At what biaxial strain in the (001) plane does the volume per atom of Ti2WMoC4 (C2/m) come to 10.73 Å³, within 0.02 Å³? To answer this, we carried out PBE calculations with VASP 6.6.1. Runs could be performed only at 0, +1, +2 and +3 %.

Starting at +2 %, we obtain 10.57 Å³. At this point the value is too low. It is known that stretching a crystal usually gives it more volume. Following this, we chose +3 %, which gives 10.73 Å³. This is within the tolerance of the target, and the search ends here.